Here 9 crystals that contain cobalt are searched for a density of 10.8 g/cm³, within 0.2 g/cm³. PBEsol runs in the unnamed plane-wave code take them one after another. Already at hand is the mean atomic mass of every candidate:

| candidate | mean atomic mass (u) |
|---|---|
| NbGaCo2 (P4/mmm) | 70.12 |
| Mn2GaCo4Si (R-3m) | 55.43 |
| CoW7 (Cmmm) | 168.23 |
| Co5Si3Ge2 (P4/mmm) | 52.42 |
| FeCo2 (P-6m2) | 57.90 |
| Fe9CoPt2 (P2/m) | 79.31 |
| VCo (CsCl type) | 54.94 |
| Co4Ni4Si5Ge3 (Pm) | 51.80 |
| VAlCo2 (Heusler) | 48.95 |

For crystals that contain cobalt, a higher mean atomic mass has mostly come with a higher density in earlier results, and the choice uses this. CoW7 comes first, with a density of 18.4 g/cm³. To bring the value down, the next candidate has a lower mean atomic mass: Fe9CoPt2 (79.31 u). It returns 10.9 g/cm³. Done in two runs: this crystal is the one that was looked for.